### Finding a crystal with a given ionisation energy among sheets that contain bismuth

Among 10 sheets that contain bismuth, I look for one whose ionisation energy is 5.898 eV within 0.050 eV. Each candidate gets its own PBEsol+D3 calculation in GPAW. For the structures, I used the result of a relaxation with PBE+D3(BJ) done before these runs.

The table gives the band gap of each candidate, taken from earlier calculations.

| candidate | form | band gap (eV) |
|---|---|---|
| BiSbTe2Se | turned 180°, Te over Sb | 0.50 |
| BiSbTeSe2 | turned 180°, Se over Te | 0.57 |
| InBiSe3 | single layer | 0.58 |
| Bi2TeSe2 | single layer | 1.09 |
| BiSbS3 | single layer | 1.14 |
| Bi3SbTe6 | 2 layers | 0.52 |
| Bi2Sb4Te9 | 2 layers | 0.47 |
| BiI3 | 2 layers | 2.38 |
| BiSbI6 | 3 layers | 2.13 |
| Bi2Se3 | 3 layers | 0.38 |

The choice follows what earlier results show for sheets that contain bismuth, namely that the ionisation energy tends to rise with the band gap.

First I calculate BiI3 and get 6.399 eV. Too high, so I move to a smaller band gap and pick BiSbI6 (2.13 eV). The result is 5.912 eV. This crystal meets the target, and I end the search.